The mean nearest-neighbour distance of 10 crystals of three elements is to be calculated with r2SCAN in the unnamed plane-wave code, one candidate at a time, until one meets 2.8048 Å within 0.0400 Å.

The candidates and their known mean atomic mass are listed below.

```
candidate          mean atomic mass (u)
TiCu4Ir (F-43m)                   82.38
GaCuTe2 (P4/mmm)                  97.12
LiPd2Sn (Heusler)                 84.62
In3TlS4 (I-42m)                   84.63
AlGaS5 (I-4)                      36.71
LiSc2Ir (Heusler)                 72.27
SiGe4C7 (Cm)                      33.56
YNbO4 (C2/c)                      40.97
Ca3GeAs (Pm-3m)                   53.56
PbTiO3 (P2_1/m)                   60.61
```

Among crystals of three elements, a higher mean atomic mass has mostly gone with a larger mean nearest-neighbour distance in earlier results, which helped direct the search.

The first candidate is SiGe4C7, whose mean nearest-neighbour distance comes out as 1.7445 Å. To raise the result, we choose a crystal with a higher mean atomic mass, In3TlS4 at 84.63 u, which gives 2.7130 Å. The result is below the target, so GaCuTe2, with a higher mean atomic mass of 97.12 u, is calculated next and gives 2.8041 Å. After three runs, GaCuTe2 gives 2.8041 Å, which meets the target of 2.8048 Å.